The question here is at which share of Sb replaced by As the lattice parameter a of GaAlSb2 (Cm) reaches 7.50 Å, within 0.03 Å, and calculations with PET-OMAD-S in UPET are used to answer it. Only the settings 0, 25, 50, 75 and 100 % are open to calculation, which means that the value in question has to be located within this fixed set.

Starting at 75 %, one obtains 7.09 Å. Being too low, this calls for a change of setting, but its direction cannot be told from one run. A second run at 50 % gives 7.24 Å. A straight line through the last two runs reaches the target at about 7 %. The nearest available setting is 0 %, which gives 7.51 Å. This lies within the tolerance, and the search ends here.